The aim is to find the pressure at which the lattice parameter b of MgZnNi (Imma) reaches 4.905 Å, within 0.007 Å. This is determined by calculations with LDA in CP2K. Only the settings 0, 3, 6, 9 and 12 GPa can be used for the runs.

At 0 GPa, the first calculation yielded 5.018 Å. It is known that pressure usually shortens the lattice parameters. Because the current value is too high, 6 GPa was chosen next, and it yielded 4.940 Å.

From a straight line through the last two points, the target is expected at approximately 8.7 GPa, so the nearest available setting, 9 GPa, was used next, giving 4.907 Å. The target of 4.905 Å is thereby met within the tolerance, and the search was stopped.